A hunt through crystals of three elements for a target density

Out of 13 crystals of three elements, which one comes to a density of 8.976 g/cm³, within 0.200 g/cm³? We check the candidates one after another with PBE in VASP. What we already know is the mean atomic mass of each crystal:

| candidate | structure | mean atomic mass (u) |
|---|---|---|
| Ti3SnO8 | R-3 | 32.53 |
| AuGeN | P6_3mc | 94.54 |
| Al2Cd3Pd3 | Pmm2 | 88.81 |
| Al3CoAg | R3m | 49.55 |
| Ni2Pd4Ge3 | Amm2 | 84.55 |
| CoSnH3 | Cmcm | 36.13 |
| Co2NiSi6 | Cmmm | 38.34 |
| Zr2W3N5 | R-3m | 80.40 |
| LiNi2Sn | Heusler | 60.76 |
| ScAlO3 | R-3c | 23.99 |
| NbAlRu2 | Heusler | 80.51 |
| Pd4Te7S | R3 | 112.58 |
| TaAgO3 | R-3c | 67.36 |

The choice is guided by a pattern seen earlier in crystals of three elements. Those whose mean atomic mass is higher mostly have a higher density.

The search begins with ScAlO3, giving 4.104 g/cm³. Since the value falls short, we look for a higher mean atomic mass and choose NbAlRu2, with 80.51 u. Its result is 9.051 g/cm³. With this result, the search is over: this is the crystal we wanted, found after two runs.